I want to know at what pressure the density of HfPd5 (F-43m) comes to 12.106 g/cm³, within 0.030 g/cm³, and I determine this from PET-OMat-S calculations run in UPET. Only the following settings can be run: 0, 2.5, 5 and 10 GPa.

A first calculation at 0 GPa yields 11.935 g/cm³.

Status: the value is too low. From physics, pressure raises the density. I therefore ran 2.5 GPa next, which returned 12.111 g/cm³.

That is within tolerance, so I stopped there.

If I interpolate between the runs, 12.106 g/cm³ itself would fall at about 2.43 GPa.